## Searching crystals that contain zirconium for a wanted shear modulus

The task is to find, among 15 crystals that contain zirconium, a crystal with a shear modulus of 29 GPa give or take 6 GPa. We work through the candidates one by one, using PBEsol in VASP 6.6.1. Earlier calculations give us a starting point: the volume per atom of each candidate, shown in the table below.

```
candidate,volume per atom (Å³)
SrZr2PbO6 (Cmmm),13.9
Zr3HfO8 (I-42m),11.0
ZrHf3N4 (Cmmm),11.4
ZrCo2Sn (Heusler),14.9
ThZrTiO6 (Cm),13.6
Zr3C2N (I4/mmm),12.4
ZrSi2GeO8 (P2/m),9.4
ZrIn3 (Cu3Au type),21.8
ZrTiPb2O6 (P4/mmm),13.1
Zr3SnO8 (R-3),11.5
BaSrZrTiO6 (Pmmm),13.3
ZrTa2C3 (Immm),11.5
Th2ZrO6 (P-3m1),13.2
MgZrB2O6 (R-3),9.9
ZrAg (P4/mmm),18.9
```

Among crystals that contain zirconium, a larger volume per atom usually goes with a lower shear modulus, according to earlier results. This helps us decide which candidate to try next.

The search opens with ZrTa2C3, whose calculated shear modulus is 218 GPa. The value lies above the target, so we turn to ZrIn3, whose volume per atom of 21.8 Å³ is larger. It comes out at 22 GPa. The value lies below the target, so we turn to ZrCo2Sn, whose volume per atom of 14.9 Å³ is smaller. It comes out at 83 GPa. Too high. The next candidate should have a larger volume per atom, so we pick ZrAg, with 18.9 Å³, and get 37 GPa. So the search ends without a match. Going by the results so far and the rule that guided the search, the crystal we want should have a volume per atom between 18.9 Å³ and 21.8 Å³, but none of the untried candidates falls in that range. The closest result was that of ZrIn3, at 22 GPa.